Using VASP 6.6.1 with PBE, electron affinity is calculated candidate by candidate to find which of 10 films that contain bromine reaches 3.464 eV within 0.100 eV. Previously calculated values of the band gap for all candidates are collected in the table that follows.

```
candidate         crystal structure                    film  band gap (eV)
CsTlBrCl(110)                  P4mm                   6.9 Å            3.7
Li4BrCl3(11-20)                R-3m                   7.4 Å            4.8
RbAuBr3(010)                   C2/m                   7.5 Å            1.2
Cs2PtI2Br4(110)                   –   8 Å, I at the surface            1.0
Cs2PtBr4Cl2(110)                  –  8 Å, Cl at the surface            1.8
CuAgBr2(11-20)                  R3m                   8.4 Å            1.0
Mg4PBr5(10-10)                P-62m                  20.4 Å            2.0
K2BrCl(110)                  P4/mmm                  13.1 Å            4.6
CdBiS2Br(100)                  C2/m                  13.2 Å            0.8
CsGeBr3(11-20)                  R3m                  16.0 Å            2.0
```

Earlier results for films that contain bromine indicate that those with a larger band gap mostly have a smaller electron affinity, which is used to guide the search.

The first candidate, Cs2PtBr4Cl2(110), gives an electron affinity of 4.630 eV. A larger band gap is needed, and CsTlBrCl(110) (3.7 eV) is calculated next, returning 1.569 eV. Next is Mg4PBr5(10-10), whose band gap of 2.0 eV is smaller. Its result is 3.490 eV. Since this agrees with the target of 3.464 eV, the search ends with this crystal.